The runs below search for the biaxial strain in the (0001) plane that gives TaNbC2 (P-6m2) a density of 9.350 g/cm³, allowing 0.020 g/cm³ either way. They were done with PBEsol in GPAW. Within this data set, results can only be looked up at -0.8, 0, +0.8 and +1.6 %.

At 0 %, the first calculation gives 9.611 g/cm³.

So far the value is too high. It is known that stretching a crystal usually lowers its density. This points to +1.6 % as the next setting, and the run there gives 9.355 g/cm³. That lies close enough to the target of 9.350 g/cm³, so no further runs are needed.